**Tuning the minimum direct gap of SnSiO4 (Cmmm) by biaxial strain in the (010) plane**

Calculations with LDA in Quantum ESPRESSO 7.5 are used to find the biaxial strain in the (010) plane at which the minimum direct gap of SnSiO4 (Cmmm) comes to 2.267 eV, to within 0.040 eV. The crystal structures had been relaxed with PBEsol beforehand. Calculations are available only at -1.5, -0.75, 0, +0.75 and +1.5 %.

The search begins at 0 %, where the result is 2.079 eV. The value lies below the target, but with only one point the direction in which to proceed is undetermined. A run at −0.75 % gives 2.264 eV. The value is thus close enough to the target of 2.267 eV, and the search concludes.